We sought which of 15 cadmium-doped crystals has a change in volume per atom of 1.582 %, within 0.200 %, calculating the change in volume per atom one candidate at a time with r2SCAN in the unnamed code. The distance to the site's neighbours of each candidate is known from earlier calculations and is listed in the following table.

```
candidate	crystal structure	defect	mean distance to neighbours (Å)
CuAgHgGeTe4	I-4	Cd-doped, cell of 40 atoms	2.860
GaBO3	R-3c	Cd-doped, cell of 40 atoms	2.024
In5CuSe8	F-43m	Cd-doped, cell of 28 atoms	2.785
Ni4CuAuSn2	R-3m	Cd-doped, cell of 32 atoms	2.794
Cu2GeS3	Imm2	Cd-doped, cell of 30 atoms	2.520
Al2O3	C2/m	Cd-doped, cell of 40 atoms	2.056
LaAg2	Imma	Cd-doped, cell of 24 atoms	3.179
Sc2InN3	P-3m1	Cd-doped, cell of 48 atoms	2.382
WN	WC type	Cd-doped, cell of 36 atoms	2.345
AgPd2Sn	P4/mmm	Cd-doped, cell of 32 atoms	2.888
ScAuSn	half-Heusler	Cd-doped, cell of 48 atoms	2.865
SiO2	rutile	Cd-doped, cell of 48 atoms	2.038
Al2GaN3	P3m1	Cd-doped, cell of 48 atoms	2.153
Bi	R-3m	Cd-doped, cell of 32 atoms	3.378
LaIrGe	I4_1md	Cd-doped, cell of 30 atoms	2.607
```

The choice among the candidates is guided by earlier results for cadmium-doped crystals, in which a larger distance to the site's neighbours mostly came with a smaller change in volume per atom.

A first calculation for Cd-doped ScAuSn gives 0.553 %.

Being too low, this led us to a candidate with a smaller distance to the site's neighbours, namely Cd-doped LaIrGe (2.607 Å), for which the calculation gives 1.208 %.

On a linear estimate from the two most recent results, the target corresponds to a distance to the site's neighbours near 2.460 Å. The closest remaining candidate is Cd-doped Cu2GeS3, at 2.520 Å. Its result is 3.208 %.

The search therefore concludes without finding a suitable crystal. According to the guiding rule and the values obtained so far, the distance to the site's neighbours of the wanted crystal should lie between 2.520 Å and 2.607 Å, but every untried candidate lies outside this window. The nearest value, 1.208 %, was found for Cd-doped LaIrGe.